The task is to find the pressure at which LaAlO3 (R-3c) has a density of 6.790 g/cm³, to within 0.020 g/cm³. Calculations with r2SCAN, run in VASP, are used for this. The admissible settings are 0, 3, 6, 9 and 12 GPa, and no values between them are computed.

A first calculation at 0 GPa gives 6.530 g/cm³.

So far the value is too low. It is known that pressure raises the density. The search therefore moves to 6 GPa, with the result 6.715 g/cm³.

A straight line through the last two runs reaches the target at about 8.4 GPa. The nearest available setting is 9 GPa, which gives 6.802 g/cm³.

Since this value is within the tolerance, no further run is needed. In total, the search took three runs.